This search asks which of 10 crystals of space group C2 reaches a volume per atom of 22.960 Å³, within 0.600 Å³. The volume per atom is computed for a single candidate at each step, with r2SCAN in the unnamed plane-wave code.

The table below gives the known mean atomic mass of each candidate.

```json
[
  {"candidate": "Ga6Sb2AsP3", "mean atomic mass (u)": 69},
  {"candidate": "Al2Ga2GeSb2Te", "mean atomic mass (u)": 80},
  {"candidate": "Y2ScCuAg2O6", "mean atomic mass (u)": 50},
  {"candidate": "GaAg2BTe2Se2", "mean atomic mass (u)": 89},
  {"candidate": "In2Cu2Te3S", "mean atomic mass (u)": 96},
  {"candidate": "In3AgAu", "mean atomic mass (u)": 130},
  {"candidate": "Ti3MoSi2C6", "mean atomic mass (u)": 31},
  {"candidate": "Zn2Cd4TeS5", "mean atomic mass (u)": 72},
  {"candidate": "ZrNiSi2Ge2", "mean atomic mass (u)": 59},
  {"candidate": "Ni3Pd3C2", "mean atomic mass (u)": 65}
]
```

In earlier results for crystals of space group C2, mean atomic mass and volume per atom mostly rise together: a higher mean atomic mass tends to mean a larger volume per atom. First up is Y2ScCuAg2O6. Its volume per atom is 15.173 Å³. With the result below the target, the next choice is Al2Ga2GeSb2Te, which has a higher mean atomic mass of 80 u. Its result is 27.957 Å³. Linear estimate from the last two results: a mean atomic mass of about 68 u. The nearest remaining candidate is Ga6Sb2AsP3, with 69 u, and it gives 23.313 Å³. That matches the target of 22.960 Å³, so this is the crystal we were looking for, found after three runs.